Screening crystals with the rock-salt structure by their elastic constant C12

In this example we ask which of 11 crystals with the rock-salt structure has an elastic constant C12 of 109.7 GPa, within 4.0 GPa. The elastic constant C12 is calculated for one candidate at a time, using r2SCAN in VASP.

Before we begin, it is helpful to see the volume per atom of each candidate. The values in the table come from earlier calculations.

```json
[
  {"candidate": "RbCl", "volume per atom (Å³)": 36.1},
  {"candidate": "InS", "volume per atom (Å³)": 22.4},
  {"candidate": "SrSe", "volume per atom (Å³)": 30.9},
  {"candidate": "MnS", "volume per atom (Å³)": 17.8},
  {"candidate": "BaSe", "volume per atom (Å³)": 37.1},
  {"candidate": "ScN", "volume per atom (Å³)": 11.5},
  {"candidate": "CaSe", "volume per atom (Å³)": 26.2},
  {"candidate": "ThN", "volume per atom (Å³)": 17.3},
  {"candidate": "MgSe", "volume per atom (Å³)": 20.4},
  {"candidate": "VSi", "volume per atom (Å³)": 14.5},
  {"candidate": "SnC", "volume per atom (Å³)": 13.4}
]
```

Within crystals with the rock-salt structure, earlier results show that the elastic constant C12 is mostly lower when the volume per atom is larger. This observation guides the choice that follows. The first candidate is RbCl, with a calculated elastic constant C12 of 5.0 GPa. Since the value is too low, the next candidate should have a smaller volume per atom. We take ScN (11.5 Å³) and find 110.3 GPa. With this result we have found the crystal we were looking for, and no further candidates need to be examined.